At what strain along [0001] under uniaxial stress does the minimum direct gap of BiTeCl (P6_3mc) come to 1.09 eV, within 0.01 eV? Calculations with LDA in FLEUR MaX-R8.1 answer this. All structures are those obtained by prior relaxation with r2SCAN+D3(BJ). Results are available solely for -0.75, 0, +0.75 and +1.5 %.

Run one, at 0 %, gives 1.13 eV. To learn which way lowers the value, which is too high, a second run at +1.5 % follows, with 1.21 eV.

A linear estimate places the target at about −0.75 %. The run at the nearest setting, −0.75 %, yields 1.10 eV. This meets the target within the tolerance and concludes the search.